Which biaxial strain in the (001) plane gives ScAl4InN6 (Cm) a density of 4.01 g/cm³, within 0.02 g/cm³? Calculations with PBE in VASP will tell us. The runs available to us cover -3, -1.5, 0, +1.5 and +3 %, and nothing in between.

First we try -3 %, which gives 4.23 g/cm³. Here is the reasoning. The value is too high, and stretching a crystal usually lowers its density. Following that, we pick 0 % and get 4.07 g/cm³.

If the change were linear, the target would be at about +1.1 %. Nearest to that is +1.5 %, and the run there gives 4.00 g/cm³. So +1.5 % is our answer, with 4.00 g/cm³, found in three runs.

Here are all the runs from above, listed in the order they were done.

```
strain (%)  density (g/cm³)
-3                     4.23
0                      4.07
1.5                    4.00
```